Question: at which biaxial strain in the (0001) plane does the c-axis lattice thermal conductivity at 300 K of LiCoO2 (R-3m) reach 6.1 W/(m K), within 0.1 W/(m K)? Calculations with PET-OMAD-S in UPET are used to find out. Calculations are limited to -1.5, -0.75, 0, +0.75 and +1.5 %.

Beginning with 0 %, the value comes out at 7.6 W/(m K). Since the value is too high and the trend is unknown, a test run follows at -1.5 %: 8.6 W/(m K). The last two runs, joined by a straight line, put the target near +2.25 %. Next is +1.5 %, the nearest available, with 6.1 W/(m K). Target reached, and the search ends after three runs.